This entry determines, by calculations with HSE06@PBE in GPAW, the number of layers that brings the minimum direct gap of SnS2 (CdI2 type) to 2.66 eV within 0.01 eV. The crystal structures had previously been relaxed with PBE+D3(BJ). The available runs are limited to the settings 1, 2, 3 and 5 layers.

The search begins at 2 layers, which gives 2.54 eV.

The value falls short of the target. As one run does not reveal the direction, 3 layers is tried next, giving 2.52 eV.

The last step went the wrong way, so the next run is at 1 layer, on the other side. It gives 2.66 eV.

That result lies within the tolerance, and the search is complete.